**Target effective hole mass: a search among crystals that contain nitrogen**

This memo tracks a search through 11 crystals that contain nitrogen for an effective hole mass of 2.526 mₑ, within 0.080 mₑ. Each candidate is run separately with r2SCAN in VASP 6.6.1. From earlier calculations, the candidates have the following values of minimum direct gap:

| candidate | structure | minimum direct gap (eV) |
|---|---|---|
| Si3Ge3N8 | P31c | 4.19 |
| Li14P2N6O3 | P-3 | 4.61 |
| NaAsNF | R3m | 2.42 |
| Zr2CN4 | P-3m1 | 2.61 |
| Y3Sc2BN6 | P2/m | 0.71 |
| ScIn5N6 | P-4m2 | 0.49 |
| ScGa2In3N6 | C2/m | 1.96 |
| Y2AlIn3N6 | Cm | 1.02 |
| TaNbN2 | Pc | 0.92 |
| Ga2BN3 | R3 | 3.01 |
| NaAsNCl | R3m | 2.05 |

Earlier work on crystals that contain nitrogen gives a useful rule of thumb: larger minimum direct gap, mostly larger effective hole mass. That is what steers the next pick.

Our first run is on Ga2BN3, which gives 0.615 mₑ. Too low. Next is Li14P2N6O3, whose minimum direct gap is larger at 4.61 eV, and it gives 2.452 mₑ. This is the crystal we were looking for, so the search stops after two runs.